### Search over biaxial strain in its plane for the band gap of CaSn3O4 (single layer)

Target: band gap of 2.218 eV for CaSn3O4 (single layer), within 0.009 eV. Setting to vary: biaxial strain in its plane. Calculations with r2SCAN in VASP. Relaxation was done separately, with PBE. Settings are limited to 0, +1, +2 and +3 %. Other values cannot be run.

Initial setting +3 %. Got 2.390 eV. Too high at the first run, which sat at the edge of the settings. So we can only go one way. The next run uses +1 %. Result: 2.271 eV.

From a straight line through the last two results: about +0.1 %. Nearest setting, 0 %, gives 2.215 eV. Result at 0 % is 2.215 eV. That meets 2.218 eV. Stopping here.